The electron affinity of 8 films that contain lanthanum is calculated one by one with PBEsol (unnamed code) until one reaches 2.142 eV within 0.080 eV. From earlier calculations, band gap is already available for each candidate:

| candidate | crystal structure | film | band gap (eV) |
|---|---|---|---|
| LaBiO4(001) | C2/c | 6.2 Å | 0.822 |
| La2MgHfSO5(11-20) | – | 11 Å, S at the surface | 3.051 |
| La2MgHfO6(11-20) | R-3 | 8.6 Å | 3.668 |
| La2SeNF(010) | C2/m | 8.1 Å | 1.812 |
| LaH3(110) | Fm-3m | 7.8 Å | 0.899 |
| LaOF(0001) | R-3m | 13.4 Å | 4.012 |
| LaNiBi(110) | half-Heusler | 9.4 Å | 0.380 |
| La5As4P(100) | Immm | 4.3 Å | 0.935 |

Among films that contain lanthanum, those with a larger band gap have mostly had a smaller electron affinity in earlier results, so the search uses band gap as a guide.

The first candidate, La2MgHfSO5(11-20), gives 3.930 eV. Above target, so larger band gap next: LaOF(0001), band gap 4.012 eV, gives 1.625 eV. Linear estimate puts the band gap at about 3.796 eV, so La2MgHfO6(11-20) (3.668 eV) is next. It gives 2.128 eV. That meets the target of 2.142 eV, so this crystal is the one looked for. Stopped after three runs.